The aim here is to find the biaxial strain in the (001) plane at which the volume per atom of Ga4InAs5 (Imm2) reaches 24.06 Å³, within 0.04 Å³. The calculations use GFN1-xTB in tblite 0.8.0. The settings available for the runs were -1, 0, +1 and +2 %, and no others.

Our first run is at 0 %, and it comes out at 24.18 Å³. The value so far is too high. Since stretching a crystal usually gives it more volume, the next setting should lie on the side that corrects this, so we try -1 %, which gives 23.96 Å³. The settings -1 % and 0 % are neighbours, and the target of 24.06 Å³ lies between their results, yet neither result falls within the tolerance. The closer of the two is -1 %, with 23.96 Å³. A straight line between the two results reaches 24.06 Å³ at about -0.5 %.